The target is a shear modulus of 24.81 GPa, within 2.00 GPa, among 16 crystals of space group P3m1. Each candidate is calculated in turn with MACE-MPA-0+D3(BJ), using MACE.

From earlier calculations, the volume per atom of every candidate is already known:

| candidate | volume per atom (Å³) |
|---|---|
| AlGaPN | 15.30 |
| Zn2TeSe | 25.58 |
| Mg2ZnTe2S | 28.52 |
| TiPtS4 | 19.10 |
| GaBP2 | 15.16 |
| ScAlSe3 | 24.08 |
| Sn4TeS7 | 23.57 |
| Al6SbAs5 | 23.58 |
| Be3Cd3Se5S | 21.84 |
| Al4SbAs2P | 23.40 |
| ZrHf2Se5S | 23.82 |
| Al2GaIn3N6 | 13.16 |
| GaIn5N6 | 15.10 |
| In6SbAs5 | 29.71 |
| Ga2In2TeSe3 | 27.84 |
| Ga6SbAs5 | 23.84 |

In earlier results for crystals of space group P3m1, crystals whose volume per atom is larger mostly had a lower shear modulus. The search follows this rule within the family.

1. A first calculation, for Al6SbAs5, yields 32.96 GPa.
2. Since the result exceeds the target, Zn2TeSe follows, its volume per atom being larger at 25.58 Å³. The result is 20.25 GPa.
3. Joining the two latest results by a straight line points to a volume per atom of roughly 24.86 Å³. ScAlSe3, with 24.08 Å³, is nearest among those left and yields 23.00 GPa.

The search ends here, since this crystal meets the target of 24.81 GPa.